The runs below search 12 crystals of space group P-6m2 that contain nitrogen for one whose density is 15.256 g/cm³, allowing 0.300 g/cm³ either way. Each run covers one candidate and uses LDA in VASP. Each candidate's mean atomic mass was available from the start and is listed below.

```
candidate  mean atomic mass (u)
HfTaN2                       97
TaV2N3                       54
TiTaN2                       64
Ti4MoN5                      36
TaNbN2                       75
HfMoN2                       76
BN                           12
HfVN2                        64
TiW3N4                       82
TiMo3N4                      49
Zr2Nb3N5                     53
Cr4MoN5                      37
```

Within crystals of space group P-6m2 that contain nitrogen, previous results show a link between the two properties: a higher mean atomic mass mostly means a higher density. The next candidate is chosen with this in mind.

The first candidate is BN, and its density comes out as 2.387 g/cm³. Too low, so the next choice is HfTaN2, whose mean atomic mass is higher (97 u). The result is 15.074 g/cm³. This crystal meets the target of 15.256 g/cm³, which ends the search.